Which of these 11 crystals of space group I-4m2 has a formation energy of -0.48 eV/atom, within 0.03 eV/atom? We calculate the formation energy for one candidate at a time, using PBE in VASP 6.6.1.

The mean atomic mass is already known for every candidate. Here it is:

| candidate | mean atomic mass (u) |
|---|---|
| Ga8P5N3 | 47 |
| MnMoN | 55 |
| GaSn | 94 |
| YAl2Ga4AsN8 | 38 |
| LaMnFeGe2 | 79 |
| GaPb | 138 |
| Li2TiPbO4 | 42 |
| GaIn2N3 | 57 |
| KNaPdH4 | 25 |
| GaGe | 71 |
| CaFeCoSb2 | 80 |

Here is a helpful pattern from earlier results: among crystals of space group I-4m2, the mean atomic mass and the formation energy mostly rise together. So we let the mean atomic mass guide our choice.

First we calculate GaGe and get a formation energy of 0.14 eV/atom.

We are above the target, which points to a lower mean atomic mass. The next candidate is YAl2Ga4AsN8, with a mean atomic mass of 38 u, and it gives -0.50 eV/atom.

This crystal meets the target of -0.48 eV/atom, so no more candidates need to be checked. In total the search took two runs.